## Finding the biaxial strain in the (001) plane at which CaF2 (fluorite) has the desired volume per atom

For CaF2 (fluorite), the biaxial strain in the (001) plane is sought at which the volume per atom equals 13.82 Å³ to within 0.03 Å³. The calculations use PBE in SIESTA 5.4.2. Calculations are possible at -3, -2, -1 and 0 % and at no other settings.

The first run, at -3 %, gives 13.41 Å³. It is known that stretching a crystal usually gives it more volume. With the current value too low, this points to -1 % as the next setting, which gives 13.82 Å³. This agrees with the target of 13.82 Å³ within the tolerance. The search stops.